Out of 11 crystals of space group C2 that contain carbon we seek one whose mean nearest-neighbour distance is 2.0037 Å to within 0.0200 Å, computing the mean nearest-neighbour distance for one candidate at a time with PET-OMAD-S in UPET 0.3.1.

The mean atomic mass of each candidate is already known and is listed below.

```
candidate	mean atomic mass (u)
Hf2CN	95.7
TaNbC2	74.5
Ti3MoSi2C6	30.6
Si6GeSn4C	60.7
Si5Ge2C3	32.2
Si3GeSnC3	39.0
NbW2CN2	83.4
NaLiC2	13.5
Zr2HfCN2	66.8
Ge4Sn5PbC2	92.9
Ge4SnPb5C2	122.4
```

The choice of candidates is guided by a trend seen in earlier results for crystals of space group C2 that contain carbon: where the mean atomic mass is higher, the mean nearest-neighbour distance is mostly larger as well. Ge4SnPb5C2 is calculated first, and its mean nearest-neighbour distance is 2.5070 Å. The result lies above the target, which points to a lower mean atomic mass. The next candidate is Si3GeSnC3, with 39.0 u, and it gives 1.9865 Å. The result matches the target of 2.0037 Å within the tolerance, and this crystal is the one sought. The search ends after two runs.